The search covers 8 crystals of space group P2_1/m that contain antimony and stops at one whose lattice parameter b is 4.43 Å, within 0.01 Å. Calculations use PET-MAD-S 1.6 in UPET 0.3.1, one candidate per run. The table below gives the known mean atomic mass for every candidate.

```
candidate  mean atomic mass (u)
BiSb                     165.37
Sb2Te2Se                 115.54
SiGe2Sb4                  94.34
BaSb2                    126.95
CdSb2                    118.64
Si2GeSb4                  87.98
Sb2Te2S                  106.16
InAu2Sb                  157.63
```

Among crystals of space group P2_1/m that contain antimony, a higher mean atomic mass mostly goes with a larger lattice parameter b, according to earlier results. This guides the choice of candidates.

First calculated is InAu2Sb. Its lattice parameter b comes out as 5.68 Å. The result is too high, so the next candidate has a lower mean atomic mass: Si2GeSb4, with 87.98 u. It gives 4.21 Å. A straight line through the last two results puts the target at a mean atomic mass of about 98.40 u. Of the remaining candidates, SiGe2Sb4 comes nearest, at 94.34 u, and gives 4.25 Å. From the last two results, a linear estimate puts the target at about 122.96 u in mean atomic mass. Among those left, BaSb2 is nearest at 126.95 u, and its result is 4.43 Å. The value meets the target 4.43 Å within the tolerance, so this crystal is the result of the search.